### Screening crystals of space group P2/m by density

Using PBEsol in VASP 6.6.1, candidates among 11 crystals of space group P2/m are calculated one by one until one has a density within 0.200 g/cm³ of 7.553 g/cm³.

Each candidate's mean atomic mass is listed here:

| candidate | mean atomic mass (u) |
|---|---|
| Mg4GeSnO8 | 29.8 |
| Pb6Te5Se | 163.3 |
| YSc8GaN10 | 32.9 |
| SrCaBrN | 55.4 |
| NaMgHI2 | 60.4 |
| Ti2CoMo | 62.7 |
| Y3Sc2GaN6 | 42.5 |
| Cu3AuSn4 | 107.8 |
| TiTa2VSi4 | 71.6 |
| RbYMg4As4 | 57.1 |
| HfNbW2O8 | 63.9 |

For crystals of space group P2/m, earlier results suggest that a higher mean atomic mass mostly comes with a higher density. The candidates are picked with this in mind.

The first candidate is Pb6Te5Se, with a density of 8.331 g/cm³.

The result lies above the target, so Cu3AuSn4, whose mean atomic mass is lower at 107.8 u, is tried. It gives 9.233 g/cm³.

The result for Cu3AuSn4 moved away from the target, against the rule of thumb, so mean atomic mass is not all that counts. The search continues. To bring the value down, TiTa2VSi4 is taken next, since its mean atomic mass is lower (71.6 u). The result is 7.529 g/cm³.

Match found. The search is complete after three runs.